A scan over the biaxial strain in the (001) plane to reach a wanted volume per atom for GaP (zinc blende)

Our aim is a volume per atom of 19.742 Å³ for GaP (zinc blende), within 0.030 Å³. The setting to vary is the biaxial strain in the (001) plane, and each run is a PET-OMAD-S calculation in UPET 0.3.1. Runs can be done at -1.6, -0.8, 0, +0.8 and +1.6 %, but not at any setting in between or beyond.

A first calculation at 0 % yields 20.104 Å³. The value we have is too high, and we know that stretching a crystal usually gives it more volume. That points us to −1.6 %. This run gives 19.761 Å³. This lies within the tolerance, and we stop here after two runs.